We look for a crystal among 12 crystals of three elements with an electronic permittivity of 3.9. A deviation of up to 0.1 is accepted. Each candidate is calculated separately with the unnamed plane-wave code at the r2SCAN+D3(BJ)-ATM level. We already have band gaps for all candidates from earlier calculations. They are listed below.

| candidate | structure | band gap (eV) |
|---|---|---|
| Au2BrCl | I4_1md | 2.1 |
| La2Si2O7 | P2_1/m | 5.5 |
| Ga2SbP | I-42d | 1.3 |
| Y2CdS4 | spinel | 1.6 |
| SrTiO3 | I4/mcm | 2.3 |
| MgZnO2 | R3m | 2.2 |
| CsTaO3 | cubic perovskite | 2.3 |
| Al3InN4 | P3m1 | 1.9 |
| Y3AlO6 | R3 | 5.3 |
| VCu3S4 | P-43m | 1.2 |
| SrCa2As2 | P-3m1 | 1.9 |
| LaBr2Cl | Pm | 3.7 |

Earlier results for crystals of three elements show a trend. Those with a larger band gap mostly have a lower electronic permittivity. We use this to guide the choice.

1. Candidate 1 is SrTiO3. It gives 5.6.
2. Above target. The next choice is LaBr2Cl, with a larger band gap of 3.7 eV. Its result is 4.0.

The result is close enough to the target. So this crystal is the one we wanted.